## Target density for TiCd (P4/nmm): search over biaxial strain in the (001) plane

The biaxial strain in the (001) plane is sought at which TiCd (P4/nmm) has a density of 7.194 g/cm³, to within 0.008 g/cm³. The density is calculated with PBEsol using the unnamed plane-wave code. Calculations are available only at the following settings: 0, +1, +2 and +3 %.

At 0 %, the first run yields 7.322 g/cm³. It is known that stretching a crystal usually lowers its density. As the value was too high, the search moved to +2 %, and the result was 7.196 g/cm³. This meets the target within the tolerance. In total, two runs were needed.